At which strain along [001] under uniaxial stress does the volume per atom of LaP (rock salt) reach 27.248 Å³, within 0.030 Å³? I answer this with PBE+D3 calculations in GPAW. Runs are available at -1.5, -0.75, 0, +0.75 and +1.5 % and at no other settings.

Starting at 0 %, I get 27.079 Å³. So far the result is too low. Because stretching a crystal usually gives it more volume, the next run used +0.75 %. It gives 27.231 Å³. It matches the target of 27.248 Å³ within the tolerance. Search complete.